This search concerns SiGeO4 (Cmmm): which pressure brings its minimum direct gap to 3.28 eV, within 0.03 eV? Each run is a calculation with PBEsol in VASP 6.6.1. Calculations are possible at 0, 1.5, 3 and 6 GPa and at no other settings.

At 0 GPa, the first calculation yields 3.04 eV.

The first value, obtained at the extreme setting, falls short of the target. Only one side is left open, and the next run, with 1.5 GPa, gives 3.12 eV.

Going further in the same direction, to 3 GPa, gives 3.19 eV.

A linear estimate through the two latest runs gives about 4.9 GPa. The run at the nearest setting, 6 GPa, yields 3.34 eV.

Neither 3 GPa nor 6 GPa gives a result within the tolerance, although the target of 3.28 eV lies between them and no setting exists between the two. Of these, 6 GPa is closer, with 3.34 eV. By a straight line between the two results, the target would be reached at about 4.8 GPa.